Search over biaxial strain in the (0001) plane for a set in-plane stress of ZrHf2Nb2N5 (R-3m)

Question: at which biaxial strain in the (0001) plane does the in-plane stress of ZrHf2Nb2N5 (R-3m) reach 4.2 GPa, within 0.8 GPa? Calculations with PBE in VASP 6.6.1 are used to find out. Runs can be done only at -2, -1, +1 and +2 %.

Beginning with +2 %, the value comes out at 6.7 GPa.
Current value too high. As more stretching needs more tensile stress, -1 % is the setting to try now. It gives -4.8 GPa.
On a linear estimate the target lies at about +1.3 %. The closest setting that can be run is +1 %: 4.0 GPa.
Close enough to 4.2 GPa. Stopped after three runs.